The task is to find the biaxial strain in the (0001) plane at which the mean nearest-neighbour distance of AlGa3Sb3As (R3m) reaches 2.546 Å, within 0.002 Å. Calculations with PET-MAD-S 1.6+D3(BJ) in UPET answer this. Calculations are available only at -1.5, 0, +1.5 and +3 %.

The starting point is 0 %. There the value is 2.566 Å.
A result that is too high calls for a change of setting. The change is chosen because stretching a crystal usually moves its atoms apart. -1.5 % is taken next. It yields 2.547 Å.
The result matches the target of 2.546 Å within the tolerance. No further run is needed.